The aim is a crystal among 12 crystals of space group I-4m2 whose Young's modulus is 227.0 GPa, within 7.0 GPa. The Young's modulus is obtained with SevenNet-l3i5 in SevenNet for one candidate after another. Earlier calculations provide the formation energy of all candidates. They are listed here.

| candidate | formation energy (eV/atom) |
|---|---|
| AlCoNiCu | −0.263 |
| Si9Sn | 0.071 |
| LaNbSi2O8 | −2.755 |
| AlCuPt2 | −0.599 |
| ScTaO4 | −3.183 |
| Be4HgTe5 | −0.318 |
| Al5In2P7 | −0.520 |
| ScTaSi2O8 | −2.935 |
| MgHg2Te3 | −0.401 |
| HfSi2SnO8 | −2.622 |
| ScCu2IN2 | −0.250 |
| LuNbSiGeO8 | −2.598 |

Earlier results for crystals of space group I-4m2 show that those with a higher formation energy mostly have a lower Young's modulus. This trend guided the choice of candidates. HfSi2SnO8 comes first and gives a Young's modulus of 236.5 GPa. Since the value is above the target, LuNbSiGeO8 is chosen for its higher formation energy of −2.598 eV/atom. Its result is 225.6 GPa. This crystal meets the target of 227.0 GPa, so the search stops here.